This search runs through 17 crystals of three elements one by one. It stops at a band gap of 4.01 eV, within 0.10 eV. All calculations use HSE06@PBE in GPAW. Before these calculations, each structure was relaxed with PBE.

For every candidate, the mean atomic mass is already known:

| candidate | mean atomic mass (u) |
|---|---|
| HfZnSb2 (R3m) | 122 |
| GaAlN2 (R-3m) | 31 |
| GaAlN2 (F-43m) | 31 |
| AlGa2P3 (C222) | 43 |
| MgZn3S4 (P-43m) | 44 |
| MgGa2O4 (R3m) | 33 |
| Cd2As3I (C2/c) | 96 |
| B2SbP (P3m1) | 44 |
| BiSbSe3 (Pnma) | 114 |
| BaAg2S2 (P-3m1) | 83 |
| SnCO4 (I-4) | 32 |
| CsPbF3 (I4/mcm) | 79 |
| WPbO5 (Pc) | 67 |
| MgZn4O5 (Cm) | 37 |
| Li8S3O (Pm-3m) | 14 |
| NbTl3Se4 (I-43m) | 128 |
| BaClF (P4/nmm) | 64 |

Earlier results cover crystals of three elements. In these, the band gap is mostly smaller where the mean atomic mass is higher. The search uses this as a guide.

GaAlN2 (F-43m) is calculated first. It gives 3.84 eV. This undershoots. The search turns to Li8S3O, whose mean atomic mass is lower at 14 u. The result is 4.06 eV. The result matches 4.01 eV. This crystal is the answer.